Calculations with MACE-MPA-0 in MACE are used to locate the biaxial strain in the (001) plane at which the density of Mn3In2Re3C2 (P-4m2) equals 12.714 g/cm³ to within 0.030 g/cm³. Runs are available only at -4.5, -3, -1.5 and 0 %.

The search starts at -1.5 %, where the value is 12.276 g/cm³. The current value is too low, and stretching a crystal usually lowers its density. This points to -3 % as the next setting. It gives 12.494 g/cm³. From the last two runs, a straight line places the target at roughly -4.5 %, so the nearest available setting, -4.5 %, is run next and gives 12.719 g/cm³. The value falls inside the tolerance, and the search ends here.